# Finding a chosen longitudinal speed of sound among crystals that contain aluminium

Which of these 12 crystals that contain aluminium has a longitudinal speed of sound of 5.800 km/s, within 0.090 km/s? The longitudinal speed of sound is calculated with PET-MAD-S 1.6 in UPET, one candidate at a time.

To guide the choice, the mean atomic mass is known for all candidates:

```
candidate      structure  mean atomic mass (u)
Al3Ga2InP6          P31m                 43.42
Y2Al5In           I4/mmm                 53.44
Zr4AlSiN2          P-6m2                 56.00
Ta3Nb3Al2           Pmm2                109.44
Al4As3P            P-43m                 45.46
AlIn2As2N          I-4m2                 70.08
AlGaIn2P4             Pm                 56.28
Al2BiAs             P3m1                 84.47
Mg2AlAgS4           Aem2                 38.96
Al6GaAs6N             Cm                 49.65
Al2Ga2Bi2SbP          C2                 95.51
AlGaIn4Sb2As4       P3m1                 91.60
```

The choice here is guided by earlier results for crystals that contain aluminium, where a higher mean atomic mass has mostly come with a lower longitudinal speed of sound.

The first candidate is Ta3Nb3Al2, and its longitudinal speed of sound comes out as 4.689 km/s.

That is too low, so the next candidate has a lower mean atomic mass: Al2BiAs, with 84.47 u. It gives 4.275 km/s.

With Al2BiAs, the result went the wrong way. The mean atomic mass alone does not decide the outcome, and the search carries on. Since the result is below the target, a crystal with a lower mean atomic mass comes next. Al4As3P, at 45.46 u, gives 6.099 km/s.

The last two results, joined by a straight line, suggest a mean atomic mass of about 51.85 u. Next is therefore Y2Al5In, at 53.44 u, the nearest remaining candidate, giving 5.604 km/s.

A straight line through the last two results puts the target at a mean atomic mass of about 50.28 u. Of the candidates left, Al6GaAs6N comes nearest, at 49.65 u, and gives 5.811 km/s.

With 5.811 km/s, Al6GaAs6N meets the target of 5.800 km/s, after five runs.